Using PBEsol in the unnamed code, we look for the biaxial strain in the (0001) plane that brings the band gap of CrAgS2 (R3m) to 0.29 eV, within 0.02 eV. Keep in mind, though, that runs are possible at -2, -1, 0, +1 and +2 % and nowhere in between.

First we try -1 %. That gives 0.39 eV.

We're too high, and we need a second point to see the trend, so we run at 0 %. The result is 0.49 eV.

The linear estimate from the last two runs is about -2.0 %. We take -2 %, as close as we can get, which gives 0.29 eV.

So we have hit the target of 0.29 eV within the tolerance, and it took three runs in total.